Aim: find which of 10 crystals of space group R-3m reaches an elastic constant C33 of 454 GPa, give or take 10 GPa. Method PET-OMat-S, program UPET, one crystal at a time. For each candidate the mean nearest-neighbour distance is already known from earlier calculations, as follows.

| candidate | mean nearest-neighbour distance (Å) |
|---|---|
| Ti2NiRuSi2 | 2.440 |
| VCoSi4 | 2.352 |
| In2CN | 2.375 |
| Pb5Se4S | 3.079 |
| Ta2Mo3 | 2.750 |
| SiC | 1.759 |
| Li3PdRu3O8 | 2.082 |
| TiTa2Nb2N5 | 2.187 |
| Co3Ge2Se2 | 2.378 |
| Hf5SiN8 | 2.047 |

My choice follows earlier results for crystals of space group R-3m, in which a larger mean nearest-neighbour distance mostly came with a lower elastic constant C33.

1. I begin with Co3Ge2Se2 and get 155 GPa.
2. The result is too low. Next is SiC, with a mean nearest-neighbour distance of 1.759 Å, which is smaller. It gives 692 GPa.
3. A straight line through the last two results puts the target at a mean nearest-neighbour distance of about 2.033 Å. Of the candidates left, Hf5SiN8 is nearest (2.047 Å), and it gives 329 GPa.

Stopping the search. The rule I followed, together with the results so far, points to a mean nearest-neighbour distance between 1.759 Å and 2.047 Å for the crystal I am after. I have no untried candidate in that window. Of everything I computed, Hf5SiN8 came closest, at 329 GPa.